Among 9 crystals of space group I4/mmm, I looked for one with a band gap of 1.665 eV, within 0.200 eV. I calculated the band gap with HSEsol in VASP, one candidate at a time. I took the crystal structures as relaxed with PBEsol and did not relax them again. Here are the candidates with their mean atomic mass, which I had before the search.

```
candidate,mean atomic mass (u)
Sn5Te3S2,104
La2Bi,162
Sc2InN3,41
K2PdH4,27
Bi2SeO2,106
Sc2SO2,31
Lu2InN3,84
SnPb4Se5,134
Cs2NiO2,71
```

Among crystals of space group I4/mmm, the earlier calculations mostly pair a higher mean atomic mass with a smaller band gap. I applied this rule only to crystals of space group I4/mmm when choosing the next candidate.

I calculated Bi2SeO2 first. The result was 1.083 eV. The result was below the target, so the next run was Sn5Te3S2, with its lower mean atomic mass of 104 u. It gave 0.000 eV. Against the rule of thumb, Sn5Te3S2 took the value further from the target. The mean atomic mass evidently does not decide everything, but I continued the search. To bring the value up, I turned to a crystal with a lower mean atomic mass. That was Sc2InN3, at 41 u, which gave 1.504 eV. Since this result is within the tolerance, I stopped here. This is the crystal the search was for.